Among 12 crystals that contain aluminium, the search looks for a formation energy of −0.61 eV/atom, allowing 0.10 eV/atom. Each candidate is calculated separately with PBE+U in VASP 6.6.1. Known values of the volume per atom, from previous calculations, for all candidates:

| candidate | volume per atom (Å³) |
|---|---|
| AlFeAgF6 (P4_2nm) | 13.2 |
| MgAl2Ni2O7 (C2/c) | 12.1 |
| VMn3Al2O8 (C2/m) | 11.0 |
| Gd2Al9Rh3 (Cmcm) | 17.0 |
| Gd2Al12Pt (P4/nbm) | 19.5 |
| AlFeBO4 (Pnma) | 9.3 |
| Cr2AlF9 (Cmcm) | 14.2 |
| Eu2AlAu2 (P4/mbm) | 26.2 |
| Eu2AlPd5Si4 (Pmmm) | 17.7 |
| Al2Fe2Co2O9 (Pbam) | 11.9 |
| GdAlFe4 (P6/mmm) | 15.1 |
| CrAlNiO4 (Imma) | 10.2 |

The search is guided by earlier results for crystals that contain aluminium, in which a larger volume per atom mostly came with a higher formation energy. The first candidate is AlFeAgF6. Its formation energy comes out as −2.81 eV/atom. The result falls short of the target. Next comes Gd2Al12Pt, whose volume per atom is larger at 19.5 Å³. Result: −0.37 eV/atom. A straight line through the last two results puts the target at a volume per atom of about 18.9 Å³. Of the remaining candidates, Eu2AlPd5Si4 comes nearest (17.7 Å³) and gives −0.65 eV/atom. With this result inside the tolerance, the crystal is identified and the search is complete after three runs.